### A wanted ionisation energy among films with (11-20) faces: search notes

Question: which of the 9 films with (11-20) faces has an ionisation energy of 5.027 eV, within 0.040 eV? I calculate the ionisation energy with PBE+D3(BJ) in CP2K 2026.2, one candidate at a time. The geometries come from an earlier relaxation with PBE. For each candidate the band gap is already known from earlier calculations, as follows.

```
candidate           crystal structure    film  band gap (eV)
Al3In2Sb4As(11-20)                R3m   4.4 Å           1.39
Al3Ga2SbAs4(11-20)                R3m   4.1 Å           1.71
Si3C(11-20)                      P3m1   6.8 Å           0.20
ZnCdO2(11-20)                     R3m   3.4 Å           1.56
KBrO3(11-20)                      R3m   9.1 Å           4.16
AlInAsP(11-20)                    R3m  10.3 Å           0.93
KSbO3(11-20)                      R-3   8.2 Å           2.08
ZnHgSe2(11-20)                   P3m1   4.2 Å           1.98
ZnHgS2(11-20)                     R3m   8.1 Å           1.36
```

In earlier results for films with (11-20) faces, band gaps and ionisation energies mostly rise together, a larger band gap with a higher ionisation energy. That guides which candidate I try. The first crystal I calculate is ZnCdO2(11-20), with an ionisation energy of 5.599 eV. Too high, so next a crystal with a smaller band gap: Si3C(11-20), at 0.20 eV. It gives 4.847 eV. Linear estimate: a band gap of about 0.53 eV. Among the remaining crystals AlInAsP(11-20) comes closest at 0.93 eV. It gives 5.182 eV. Stopping the search. The rule I followed, together with the results so far, points to a band gap between 0.20 eV and 0.93 eV for the crystal I am after. I have no untried candidate in that window. Of everything I computed, AlInAsP(11-20) came closest, at 5.182 eV.